Which biaxial strain in the (001) plane gives CaF2 (fluorite) a volume per atom of 13.246 Å³? A deviation of up to 0.030 Å³ is accepted. The volume per atom is calculated with PBEsol in Quantum ESPRESSO 7.5. The available settings are -1, 0, +1 and +2 %. No others can be computed.

We start at -1 % and get 13.068 Å³. The value so far is too low. Since stretching a crystal usually gives it more volume, the next setting is 0 %. It gives 13.256 Å³. Close enough to the target of 13.246 Å³. The search ends after two runs. Between the runs, interpolation gives about -0.05 % for exactly 13.246 Å³.